Search among crystals that contain titanium for a target formation energy

Which of 14 crystals that contain titanium has a formation energy of -2.54 eV/atom, within 0.09 eV/atom? The formation energy is calculated for one candidate at a time with PBE in CP2K 2026.2. Known values of mean atomic mass for the candidates:

| candidate | structure | mean atomic mass (u) |
|---|---|---|
| TiTaNi4 | F-43m | 77.26 |
| TiTa2Si4Ge2 | C2 | 74.15 |
| TiTaRu2 | Pmma | 107.74 |
| BaTiSe3 | Amm2 | 84.42 |
| LaLuTi2O6 | P4/mmm | 50.56 |
| ZrTi2VSi2Ge2 | Pmmm | 54.92 |
| TiSiSn2O8 | C2/m | 36.78 |
| Ba3Ti2PbO9 | Amm2 | 57.26 |
| ZrHfTi2N4 | I-4m2 | 52.68 |
| Ti4SN4O | Cm | 29.56 |
| ZrTiSe4 | P2_1/m | 75.83 |
| HfTi3Si8 | Amm2 | 45.56 |
| TiTaNb3Ru5 | Pm | 101.29 |
| ZrTiSe4 | Pmmn | 75.83 |

For crystals that contain titanium, previous results link a higher mean atomic mass to a higher formation energy in most cases, which informs the next choice. The search starts with LaLuTi2O6, which gives -2.97 eV/atom. To bring the value up, Ba3Ti2PbO9 is taken next, with a higher mean atomic mass of 57.26 u. It gives -2.59 eV/atom. It matches the target of -2.54 eV/atom. Search complete after two runs.